## The density of ScV4N5 (P4/mmm) as a function of share of V replaced by Ni

The aim is to determine at which share of V replaced by Ni the density of ScV4N5 (P4/mmm) reaches 4.14 g/cm³, within 0.04 g/cm³. This is addressed with calculations at the PBEsol level in VASP. Calculations are available only at 0, 25, 50, 75 and 100 %.

A first calculation at 100 % yields 4.29 g/cm³.

A value that is too high at the very edge of the range leaves only one direction open. Accordingly, 50 % is tried next, with a result of 4.05 g/cm³.

A straight line through the last two runs reaches the target at about 69 %. The nearest available setting lies at 75 %, where the result is 4.15 g/cm³.

This lies within the tolerance, and no further runs are required.